Screening crystals that contain lead by minimum direct gap

The question for this part of the work was which of 12 crystals that contain lead reaches a minimum direct gap of 2.43 eV, within 0.10 eV. We answered it with HSEsol calculations in VASP 6.6.1, one candidate after another. Structural relaxation had already been carried out with r2SCAN before these values were calculated.

The mean atomic mass of every candidate is already known and is listed in the table below.

```
candidate,mean atomic mass (u)
PbTiO3 (I4/m),60.6
CsPbI3 (cubic perovskite),144.2
TiSnPb2O6 (Fm-3m),67.7
TiSnPb2O6 (P4/mmm),67.7
ScNbPb2O6 (P4/mmm),64.8
Sn4PbTe3S2 (I4mm),112.9
PbZrO3 (cubic perovskite),69.3
CdPb2Te3 (P-3m1),151.6
TaPb2BiO6 (Pmm2),90.0
Ba2TiPbO6 (Amm2),62.6
TiSnPb2O6 (I4mm),67.7
Ti2SnPb3O9 (Cm),65.3
```

Within crystals that contain lead, earlier results show the mean atomic mass and the minimum direct gap moving in opposite directions for the most part, with a higher mean atomic mass mostly meaning a smaller minimum direct gap, and this informed the order of the search. A first calculation, for PbTiO3, yielded a minimum direct gap of 3.45 eV. That was higher than wanted, so the search continued with TaPb2BiO6, which has a higher mean atomic mass at 90.0 u. Its result was 2.52 eV. The search therefore stopped with this crystal as the one being looked for.